Target: a Fermi velocity of 9.31 ×10⁵ m/s, within 0.03 ×10⁵ m/s, for ReO3 (ReO3 type). Setting varied: pressure. Method: SCAN in GPAW. No setting other than 0, 5, 10 and 15 GPa can be run.

The search starts at 0 GPa, which gives 8.95 ×10⁵ m/s. The opening run, at an extreme setting, gave too low a value. That leaves settings on a single side. Next is 5 GPa, with a result of 9.13 ×10⁵ m/s.

By a linear estimate the target lies at about 10.0 GPa. The run at 10 GPa, the nearest setting, gives 9.30 ×10⁵ m/s. This is within the tolerance, so the search ends.